The aim is to find the pressure giving HgSe (rock salt) a mean nearest-neighbour distance of 2.8308 Å, accurate to 0.0040 Å. Each run is a PET-OMat-S calculation in UPET. Any answer must be taken from the settings that can actually be run, which are 0, 1.5, 3, 4.5 and 6 GPa.

A first calculation at 0 GPa yields 2.9052 Å.

The current value is too high. It is known that pressure usually brings the atoms closer together, so 1.5 GPa is the sensible next step. The run at 1.5 GPa gives 2.8788 Å.

A straight line through the last two runs reaches the target at about 4.2 GPa. The nearest available setting is 4.5 GPa, which gives 2.8385 Å.

The direction was right but the step too short. A run further on, at 6 GPa, gives 2.8199 Å.

The target of 2.8308 Å sits between the values for the adjacent settings 4.5 GPa and 6 GPa, and neither lies within the tolerance. The search therefore stops with no setting found. The best of the two is 4.5 GPa, at 2.8385 Å, and linear interpolation suggests the target would be reached at about 5.1 GPa.

Here is the full list of runs from this section, in the order they were run.

```
pressure (GPa)  mean nearest-neighbour distance (Å)
0                                            2.9052
1.5                                          2.8788
4.5                                          2.8385
6                                            2.8199
```